Which of these 8 crystals of four elements comes to a formation energy of −0.52 eV/atom, within 0.06 eV/atom? Each is calculated in turn with SevenNet-0 using SevenNet.

For each candidate, the mean nearest-neighbour distance is already known from previous calculations:

| candidate | structure | mean nearest-neighbour distance (Å) |
|---|---|---|
| ZrCoBC | P4/nmm | 1.85 |
| SrTi2PbO6 | Fm-3m | 2.14 |
| MgZn2GeO4 | P-42m | 2.04 |
| MgZn2Sn3O6 | P3m1 | 2.08 |
| CoPdPt2Si4 | Pm | 2.38 |
| ZnCd3Te2Se2 | Cmm2 | 2.64 |
| CoNiCu4Sn2 | C2/m | 2.58 |
| CaMgZn2O4 | P-42m | 2.05 |

The choice of candidate follows a pattern seen earlier for crystals of four elements. Where the mean nearest-neighbour distance is larger, the formation energy is mostly higher as well.

The first candidate is SrTi2PbO6, with a formation energy of −2.75 eV/atom. Too low. The next candidate should have a larger mean nearest-neighbour distance, so we take ZnCd3Te2Se2 (2.64 Å). Its result is −0.55 eV/atom. Its value matches the target of −0.52 eV/atom within the tolerance, so this is the crystal the search looked for.